Looking through crystals that contain hafnium to match a required band gap

I wanted to find out which of 10 crystals that contain hafnium had a band gap of 3.4 eV, within 0.2 eV. The candidates were calculated one at a time with LDA in the unnamed code.

Earlier calculations had given the mean nearest-neighbour distance for each candidate, as shown in the following table.

| candidate | structure | mean nearest-neighbour distance (Å) |
|---|---|---|
| Hf2Zn | I4/mmm | 2.838 |
| ZrHfAs3Se | P4mm | 2.740 |
| BaCaHf2O6 | P4mm | 2.132 |
| Hf2Au | I4/mmm | 2.913 |
| ZrHf2GeO8 | C2 | 1.958 |
| Sc3HfIr8 | R3m | 2.710 |
| ZrHfO4 | I4_1/a | 2.054 |
| ZrHf3O8 | P-4m2 | 2.056 |
| CaHfF6 | Fm-3m | 2.010 |
| HfO2 | rutile | 2.065 |

The choice was guided by earlier results for crystals that contain hafnium, in which a larger mean nearest-neighbour distance was mostly found together with a smaller band gap.

1. The first calculation was for Sc3HfIr8, and the result was 0.0 eV.
2. Because the result was too low, the search turned to a smaller mean nearest-neighbour distance. BaCaHf2O6, with a mean nearest-neighbour distance of 2.132 Å, gave 3.4 eV.

The result was within the tolerance, so this crystal was the one looked for.